### Tuning the minimum direct gap of ScInW2O8 (P-3m1) by pressure

At what pressure would the minimum direct gap of ScInW2O8 (P-3m1) reach 3.030 eV, within 0.070 eV? Calculations with TASK in VASP 6.6.1 were used to find out. The calculations started from structures that had already been relaxed with r2SCAN. Only a fixed set of settings was available for the simulations: 0, 2, 4, 6 and 8 GPa.

The search began at 0 GPa, which gave 4.141 eV. An extreme setting opened the search and produced a value above the target. The next step therefore went the only way left, to 2 GPa, where the result was 3.624 eV. Drawing a straight line through the two latest results suggested about 4.3 GPa. The nearest setting, 4 GPa, gave 3.321 eV. The last two runs, joined by a straight line, pointed to roughly 5.9 GPa. At 6 GPa, the closest setting on offer, the result was 3.068 eV. That was close enough to 3.030 eV, and the search ended after four runs.